**Density of states near the Fermi level of MnAlCo2 (Heusler) as a function of share of Co replaced by Ni**

For MnAlCo2 (Heusler), the share of Co replaced by Ni is varied until the density of states near the Fermi level lies within 0.01 states/eV per atom of 0.62 states/eV per atom. The density of states near the Fermi level at each setting is calculated with MGGAC in VASP. Lattice parameters and atomic positions were fixed at the values from a PBEsol relaxation. Runs are available only at 0, 6.25, 12.5 and 25 %.

We begin at 25 % and obtain 0.46 states/eV per atom. With the first run at an end of the range and its result too low, the remaining candidates lie on one side. 12.5 % is run next and gives 0.56 states/eV per atom. The last two results, joined by a straight line, point to about 5.0 %. We run the nearest available setting, 6.25 %, and obtain 0.62 states/eV per atom. This meets the target of 0.62 states/eV per atom within the allowed deviation. No further runs are needed.